The question addressed was which of 10 films with (0001) faces would have a surface energy of 3.13 J/m² with a tolerance of 0.05 J/m². Calculations with MACE-MPA-0+D3(BJ) in MACE 0.3.16 were performed on one candidate at a time. The following table records the mean nearest-neighbour distance of the candidates, taken from calculations made earlier.

```
candidate       crystal structure    film  mean nearest-neighbour distance (Å)
Al2O3(0001)                  R-3c  13.0 Å                               1.8154
Lu2O3(0001)                 P-3m1  11.4 Å                               2.2092
AlGaO3(0001)                  R-3   4.5 Å                               1.8172
Gd2O3(0001)                 P-3m1  11.7 Å                               2.3075
Si3N4(0001)                P6_3/m   7.3 Å                               1.6834
Ge3N4(0001)                P6_3/m   6.2 Å                               1.7908
NaMo3Se3(0001)             P6_3/m   4.5 Å                               2.6331
Sn3N4(0001)                P6_3/m   8.6 Å                               2.0276
Y2O3(0001)                   R-3c   7.6 Å                               2.1660
SiO2(0001)                 P3_221   5.5 Å                               1.5823
```

The choice of candidates was guided by earlier results for films with (0001) faces, in which the surface energy was mostly lower where the mean nearest-neighbour distance was larger.

The first calculation, for Sn3N4(0001), yielded 1.52 J/m². To raise the result, a candidate with a smaller mean nearest-neighbour distance was selected, namely Si3N4(0001) (1.6834 Å). It gave 3.14 J/m². This crystal satisfied the requirement of 3.13 J/m², and the search closed after two runs.